At which pressure does the Fermi velocity of Ti (hcp) come to 3.415 ×10⁵ m/s, within 0.010 ×10⁵ m/s? Calculations with r2SCAN, run in GPAW 26.7.0, are used to settle this. Calculations are limited to a fixed set of settings, namely 0, 4, 8, 12 and 16 GPa.

A first calculation at 0 GPa yields 3.173 ×10⁵ m/s. With the starting setting at the edge of what is available and its result below the target, the search can only proceed in one direction. It moves to 4 GPa, where the calculation returns 3.246 ×10⁵ m/s. The linear estimate from the last two runs is about 13.3 GPa. Taking the nearest available setting, 12 GPa, the calculation gives 3.366 ×10⁵ m/s. Drawing a straight line through the two most recent results puts the target near 15.3 GPa, so the next run uses the closest available setting, 16 GPa, and obtains 3.415 ×10⁵ m/s. Since the result falls inside the tolerance, the search is complete after four runs.